### WSnO5 (I4mm): pressure needed for a given lattice parameter c

At which pressure does WSnO5 (I4mm) have a lattice parameter c of 9.504 Å? Tolerance 0.040 Å. Runs use BLYP in SIESTA. We can compute at 0, 3, 6 and 9 GPa and at no other settings.

At 3 GPa the value is 9.262 Å. 0 GPa is next, because pressure usually shortens the lattice parameters and the value so far is too low. It gives 9.498 Å. This meets the target of 9.504 Å. Done after two runs.